This search identifies, among 13 crystals of four elements, a crystal whose bulk modulus equals 143.3 GPa within 4.0 GPa, calculating one candidate at a time (PBEsol, VASP).

From earlier calculations, the candidates have the following volumes per atom:

| candidate | volume per atom (Å³) |
|---|---|
| CaAgTeF (P4/nmm) | 20.1 |
| Zn2BeSeS2 (Imm2) | 18.4 |
| ZnCd3Te2Se2 (Cmm2) | 29.5 |
| Al3GaSb2As2 (Cmm2) | 25.9 |
| Sr2ZrPbO6 (Fm-3m) | 14.6 |
| MgZn2CdS4 (I-42m) | 21.3 |
| AlGa2AsP2 (I-4m2) | 21.1 |
| Mg3Be2Se4S (I-4m2) | 21.4 |
| Mg4AgPd3Sb4 (P-43m) | 21.0 |
| SrCa2AsN (P4/mmm) | 22.6 |
| ScInAg2S4 (P2/m) | 22.9 |
| Sc2AlGaN4 (I-4) | 12.5 |
| ScAl2Ag3O6 (C2/m) | 11.8 |

For crystals of four elements, earlier results link a larger volume per atom mostly to a lower bulk modulus. This guides the selection.

The calculation begins with Sc2AlGaN4 and yields 166.6 GPa. Since the value lies above the target, we turn to Sr2ZrPbO6, whose volume per atom is larger at 14.6 Å³. It gives 145.7 GPa. The target is reached by Sr2ZrPbO6, at 145.7 GPa.